Question: which of 11 crystals that contain boron has a minimum direct gap of 4.257 eV, within 0.300 eV? We calculate the minimum direct gap one candidate at a time, using GLLB-SC in GPAW. We did not relax the structures again here. They had already been relaxed with PBE.

Each candidate comes with a known mean atomic mass, shown here.

```
candidate         mean atomic mass (u)
Y2Al3BN6 (P3m1)                   29.5
Ga2B3As2N3 (Cm)                   36.4
BP (wurtzite)                     20.9
ScGa2BP4 (Pm)                     39.9
AlBAs2 (R3m)                      46.9
Al7BN8 (Pm)                       19.5
AlGaBN3 (P3m1)                    24.9
B6As (R-3m)                       20.0
Be2TlBO3F2 (R32)                  35.5
AlB5N6 (R3)                       13.8
BN (zinc blende)                  12.4
```

Among crystals that contain boron, a higher mean atomic mass mostly goes with a smaller minimum direct gap. This comes from earlier results. It helps us pick the next candidate.

First up is ScGa2BP4, with a minimum direct gap of 1.532 eV.

Since the value is too low, we look for a lower mean atomic mass. Y2Al3BN6 has 29.5 u. It gives 3.405 eV.

A straight line through the last two results puts the target at a mean atomic mass of about 24.8 u. Of the remaining candidates, AlGaBN3 comes nearest (24.9 u). It gives 4.911 eV.

Result: no match found. The search rule and the data so far put the mean atomic mass of the wanted crystal between 24.9 u and 29.5 u. Every remaining candidate falls outside that range. Closest result: AlGaBN3, 4.911 eV.